The biaxial strain in the (110) plane at which SiGe2 (I-4m2) attains a given volume per atom

The question is at which biaxial strain in the (110) plane the volume per atom of SiGe2 (I-4m2) reaches 22.21 Å³, within 0.05 Å³. Calculations with PBEsol in GPAW 26.7.0 provide the answer. Only the settings -2, -1, 0, +1 and +2 % can be examined, as the runs are restricted to these values.

Starting at 0 %, the calculation gives 21.93 Å³. It is known that stretching a crystal usually gives it more volume. As the result so far was too low, the search continued with +2 %, yielding 22.47 Å³. Drawing a straight line through the last two points suggests a setting of about +1.0 %. The calculation at +1 %, the nearest possible value, gives 22.20 Å³. This is close enough to the target of 22.21 Å³, and the search ended after three runs.